This brief searches 10 crystals of space group R-3m that contain sulfur for one whose isotopically pure lattice thermal conductivity at 300 K is 2.17 W/(m K), to within 0.10 W/(m K). Each candidate is calculated in turn with PBEsol, using VASP.

For each candidate, the transverse speed of sound is already available from earlier calculations.

```
candidate  transverse speed of sound (km/s)
NaInS2                                2.770
KLaS2                                 2.590
RbLaS2                                2.394
KYS2                                  3.072
TlBiS2                                1.806
LiInS2                                2.926
YTlS2                                 2.228
KBiS2                                 2.246
RbYS2                                 2.772
RbScS2                                3.068
```

The choice here is guided by earlier results for crystals of space group R-3m that contain sulfur: a higher transverse speed of sound mostly comes with a higher isotopically pure lattice thermal conductivity at 300 K. The search begins with RbYS2. Its isotopically pure lattice thermal conductivity at 300 K is 4.20 W/(m K). This is too high, so a crystal with a lower transverse speed of sound is tried next: YTlS2, whose transverse speed of sound is 2.228 km/s. It gives 2.18 W/(m K). That matches the target of 2.17 W/(m K), so this is the crystal that was sought.